Here the candidates are 8 crystals of space group P4/mmm, and the target is a density of 5.867 g/cm³ within 0.200 g/cm³. We compute it with WC in Quantum ESPRESSO for one crystal at a time. The mean atomic mass is already known for every candidate and is listed below.

```
candidate   mean atomic mass (u)
HfTaRu4Si4                  87.6
ZrTaC2                      74.0
ScAlN2                      25.0
NbMoSi4                     50.2
CuAu                       130.3
ScGaN2                      35.7
ScInN2                      46.9
NaLaZr2O6                   44.0
```

Earlier results for crystals of space group P4/mmm show that those with a higher mean atomic mass mostly have a higher density. We use this to decide which candidate to try next.

Starting with ScGaN2, we find a density of 5.650 g/cm³.

As the value falls short of the target, the next candidate is chosen with a higher mean atomic mass. This is NaLaZr2O6 (44.0 u), which yields 5.301 g/cm³.

This is a step in the wrong direction: NaLaZr2O6 moved away from the target even though the mean atomic mass suggested otherwise. We carry on. With the value too low, the next choice is NbMoSi4, which has a higher mean atomic mass of 50.2 u and gives 5.956 g/cm³.

That makes it the crystal we set out to find.